### Tuning the pressure of Si (fcc) through the volume per atom

To find the volume per atom at which Si (fcc) attains a pressure of -0.5 GPa, within 0.9 GPa, we performed a series of LDA calculations with the unnamed code. Since runs are possible only at 12.769, 13.88, 14.99 and 15.545 Å³, the answer is restricted to these values.

The search started from 15.545 Å³, which gives a value of -8.0 GPa.

It is known that a smaller volume means a higher pressure. As the current result was too low, this pointed to 13.88 Å³ as the next setting, and the run there gave 0.0 GPa. This value lies within the tolerance, so the search was complete after two runs.